The question considered here is which pressure gives GaCuO2 (I4mm) a Fermi velocity of 6.093 ×10⁵ m/s, to within 0.100 ×10⁵ m/s. It is answered with r2SCAN+D3(BJ) calculations carried out in VASP 6.6.1. The set of settings at which calculations were possible is limited to 0, 4, 8, 12 and 16 GPa.

The search begins at 0 GPa, where the value obtained is 3.562 ×10⁵ m/s. A value that is too low at an extreme setting leaves only one direction open. Accordingly, 4 GPa was examined next, and it gave 3.809 ×10⁵ m/s. The value approached the target without reaching it, so the setting is taken further, to 8 GPa, where the result is 4.747 ×10⁵ m/s. On a linear estimate from the last two points, the target should be reached at roughly 13.7 GPa. At 12 GPa, the nearest setting available, the calculation gives 5.617 ×10⁵ m/s. The last two results, joined by a straight line, indicate a setting of about 14.2 GPa. The next run uses the closest available value, 16 GPa, and gives 6.101 ×10⁵ m/s. With this result inside the tolerance, the search is complete after five runs.